We want to find the shear strain ε_xy at which the energy above the undeformed crystal of Pb (fcc) comes to 0.5 meV/atom, to within 0.1 meV/atom, using PBEsol calculations in the unnamed plane-wave code. The setup allows runs at +0.29, +0.57, +0.86, +1.14, +1.43, +1.71 and +2 % only, and nothing in between.

The search begins at +2 %, with a result of 3.0 meV/atom. Our current value was too high. Physics helps here: the energy rises as the crystal is deformed further. That fixes the side of the next setting, +1.14 %, and the run there gave 1.0 meV/atom. We are closer but not there yet, so we continued in the same direction to +0.86 %. It gives 0.6 meV/atom. This result is inside the tolerance, so the search is complete.

For reference, all of these runs are collected in the following table in the order they were carried out.

| strain (%) | energy above the undeformed crystal (meV/atom) |
|---|---|
| 2 | 3.0 |
| 1.14 | 1.0 |
| 0.86 | 0.6 |